This search goes through 10 crystals that contain gallium to find one with a band gap of 4.8 eV within 0.1 eV. The calculations use PBE0@PBE in GPAW, one crystal at a time. The geometries were taken from an earlier relaxation with PBE.

The following table lists the candidates together with their known mean atomic mass.

```
candidate,mean atomic mass (u)
GaAlP2 (R3m),39.7
Al5GaAs3P3 (Cm),43.5
AlGaIn2P4 (P3m1),56.3
AlGa3AsP3 (Amm2),50.5
AlGaAg2S4 (I-4),55.1
Al2Ga2As3N (Cm),54.0
Ga2O3 (R-3c),37.5
AlGaSbAs (R3m),73.3
AlGa2P3 (Imm2),43.2
GaPO4 (P3_121),27.4
```

In earlier results for crystals that contain gallium, crystals with a higher mean atomic mass were mostly found to have a smaller band gap. This is taken into account when selecting the next candidate. For AlGa2P3, the first crystal calculated, the result is 3.0 eV. The result lies below the target. We therefore move to a lower mean atomic mass and calculate GaPO4 (27.4 u), which yields 7.1 eV. A straight line through the last two results places the target at a mean atomic mass of about 36.3 u. The closest remaining candidate is Ga2O3 (37.5 u), which gives 4.8 eV. The search is complete after three runs, with this crystal as the result.